The density of CaCrO4 (I4_1/amd) should come to 3.01 g/cm³, within 0.01 g/cm³. The question is which biaxial strain in the (001) plane achieves this. Runs with PET-OMat-S in UPET are used to find out. Settings are fixed in advance. They are -1.5, -0.75, 0, +0.75 and +1.5 %, and runs are possible at these only.

First run: at 0 %, the value is 3.05 g/cm³. So far the result is too high. Since stretching a crystal usually lowers its density, the search moves to +1.5 %. That run gives 2.98 g/cm³. The last two runs define a straight line. It meets the target near +0.86 %. The run is made at +0.75 %, the nearest setting, and gives 3.01 g/cm³. The result meets the target of 3.01 g/cm³ within the tolerance. The search stops after three runs.